We search among 11 crystals of space group Cmmm that contain oxygen for a crystal with a longitudinal speed of sound of 6.0 km/s, within 0.1 km/s. We calculate the longitudinal speed of sound for one candidate at a time with SevenNet-l3i5 in SevenNet 0.13.0. For every candidate, the mean atomic mass is already known and appears in the table below.

| candidate | mean atomic mass (u) |
|---|---|
| NbAlO4 | 30.65 |
| ScNbO4 | 33.64 |
| ZrTeO4 | 47.14 |
| Ba3Ru2SnO9 | 58.46 |
| KLiTa2O6 | 50.39 |
| TiTeO4 | 39.91 |
| YTaO4 | 55.64 |
| TaNbO4 | 56.31 |
| W2MoO9 | 50.64 |
| NbBiO4 | 60.98 |
| TaIrO4 | 72.86 |

The choice of candidates follows a trend seen in earlier results for crystals of space group Cmmm that contain oxygen. In these, a higher mean atomic mass usually comes with a lower longitudinal speed of sound.

KLiTa2O6 comes first, with a calculated longitudinal speed of sound of 6.4 km/s. This is too high, so we turn to a crystal with a higher mean atomic mass: YTaO4, with a mean atomic mass of 55.64 u, gives 6.3 km/s. From a straight line through the two most recent results, the target corresponds to a mean atomic mass of about 71.39 u. The closest remaining crystal is TaIrO4 (72.86 u), with a result of 6.0 km/s. With this result inside the tolerance, the search identifies this crystal and concludes after three runs.